## Adjustment of biaxial strain in the (100) plane to meet a minimum direct gap specification for HfSnO4 (Pmma)

Target: a minimum direct gap of 5.641 eV for HfSnO4 (Pmma), within 0.020 eV. The setting varied is biaxial strain in the (100) plane, and the minimum direct gap is calculated with PBEsol0 using the unnamed code. All geometries come from an earlier relaxation with r2SCAN. Runs are available only at -4.5, -3, -1.5 and 0 %.

A first calculation at 0 % returns 5.514 eV.
Too low at the extreme setting means every candidate left lies on one side of it. The next run uses -3 % and returns 5.764 eV.
A straight line through the last two runs reaches the target at about -1.5 %. The nearest available setting is -1.5 %, which gives 5.649 eV.
This lies within tolerance of the target of 5.641 eV, and the search ends after three runs.